Finding the thickness of a hydrogen-capped film with (110) faces that gives C (diamond) a target ionisation energy

This entry searches for the thickness of a hydrogen-capped film with (110) faces at which C (diamond) has an ionisation energy of 3.230 eV, within 0.050 eV. All runs use vdW-DF-cx in SIESTA 5.4.2. Geometries were not relaxed here. They were taken from a relaxation with r2SCAN. Runs are available only at 3.8, 8.8, 13.8 and 18.9 Å.

Run 1 at 3.8 Å gives 3.984 eV. The first run sat at an extreme setting and came out too high. That leaves settings on one side only. 8.8 Å is next. It gives 3.241 eV. This is within the tolerance. The search ends.